On the strain along [001] under uniaxial stress required for a given density of ScTaPb2O6 (Pmm2)

Which strain along [001] under uniaxial stress brings the density of ScTaPb2O6 (Pmm2) to 8.68 g/cm³, within 0.01 g/cm³? Calculations with MACE-MPA-0 in MACE 0.3.16 can answer this. Runs are possible at -2, -1, 0, +1 and +2 % and at no other settings.

At 0 %, the calculation gives 8.59 g/cm³.

At this point the result is too low. It is known that stretching a crystal usually lowers its density, so the search moves to −2 %. This gives 8.68 g/cm³.

The result is within the tolerance, which ends the search after two runs.